Here the search is over 13 crystals of two elements for a band gap of 2.531 eV, allowing 0.200 eV. The calculations are done one at a time with GLLB-SC in GPAW 26.7.0. Before these calculations, the structures had been relaxed with a different method, PBE. The table below lists the mean atomic mass of each candidate, which is known in advance.

```
candidate             mean atomic mass (u)
SrS (rock salt)                       59.8
TiO2 (Fd-3m)                          26.6
GaP (R-3m)                            50.3
BSb (zinc blende)                     66.3
GeO2 (Pnma)                           34.9
SiGe (Pmna)                           50.4
AlP (wurtzite)                        29.0
AlN (rock salt)                       20.5
Na2Se (antifluorite)                  41.7
GaN (rock salt)                       41.9
Si4Ge (C2/m)                          37.0
ZnS (wurtzite)                        48.7
SnSe2 (Fd-3m)                         92.2
```

For crystals of two elements, earlier results show that those with a higher mean atomic mass mostly have a smaller band gap. That helps decide which candidate to try next.

For the first calculation I took TiO2. The result is 5.618 eV. Since the result is too high, I moved to a crystal with a higher mean atomic mass, namely SrS (59.8 u), which gives 5.035 eV. Too high, so the next choice is SnSe2, whose mean atomic mass is higher at 92.2 u. The result is 0.994 eV. That is too low, so the next candidate should have a lower mean atomic mass: BSb, with 66.3 u. It gives 1.134 eV. To sum up the four runs: the results and the search rule point to a mean atomic mass somewhere between 59.8 u and 66.3 u for the crystal we want. Looking through the candidates not yet tried, none has a mean atomic mass in that interval. The best result so far remains 1.134 eV, for BSb.